We search 10 crystals that contain chlorine for a density of states near the Fermi level of 0.42 states/eV per atom, within 0.02 states/eV per atom. Each candidate is calculated in turn with LDA in Quantum ESPRESSO. Earlier calculations provide the volume per atom for each candidate, as listed in the table.

```
candidate   structure  volume per atom (Å³)
CaMoTe2Cl       I-4m2                  27.2
WClO2          P4/mmm                  16.9
CaMoSe2Cl       I-4m2                  25.0
Au2BrCl          R-3m                  20.2
TiClF        P6_3/mmc                  18.2
LiAlPCl           R3m                  21.1
CaMoS2Cl        I-4m2                  22.7
Ca2CuCl2O2     I4/mmm                  14.8
Cu2NCl             C2                  13.5
ZrClF        P6_3/mmc                  21.5
```

Among crystals that contain chlorine, earlier results link a larger volume per atom to a higher density of states near the Fermi level in most cases. This guides the search.

1. The search begins with CaMoSe2Cl, which gives a density of states near the Fermi level of 0.56 states/eV per atom.
2. The result is too high. We turn to a smaller volume per atom and choose CaMoS2Cl (22.7 Å³). It yields 0.56 states/eV per atom.
3. This lies above the target. We therefore try Au2BrCl, whose volume per atom is smaller, at 20.2 Å³. Its result is 0.36 states/eV per atom.
4. The last two results define a straight line. It meets the target at a volume per atom of about 20.9 Å³. LiAlPCl, at 21.1 Å³, is nearest among those left. It yields 0.41 states/eV per atom.

This meets the target of 0.42 states/eV per atom, so the search ends here.